Screening crystals of space group R3m by density

The question: which of 13 crystals of space group R3m has a density of 3.996 g/cm³, within 0.200 g/cm³? The density is calculated with PBE in Quantum ESPRESSO, for one candidate at a time. The known values of mean atomic mass for the candidates are as follows.

```
candidate	mean atomic mass (u)
GaIn7Sb7As	112.54
Al3InP4	39.96
KLuTeS	93.43
ScTaPd2Ge2	97.33
Ga2BiAs	105.84
Li3ZnSn	40.98
In5As2P3	81.69
KScPBr	48.73
Al2NiCu4	52.41
SrZrNi2Sb2	89.96
NbVCS	46.98
MnCdS2	57.87
Hg2AsCl	127.89
```

We use a rule from earlier results for crystals of space group R3m. A higher mean atomic mass usually comes with a higher density. This guides the choice.

1. Our first choice is SrZrNi2Sb2. The calculation gives 6.628 g/cm³.
2. The result is above the target. We move to Li3ZnSn, with a lower mean atomic mass of 40.98 u. Its result is 3.993 g/cm³.

That is the crystal we wanted. It took two runs.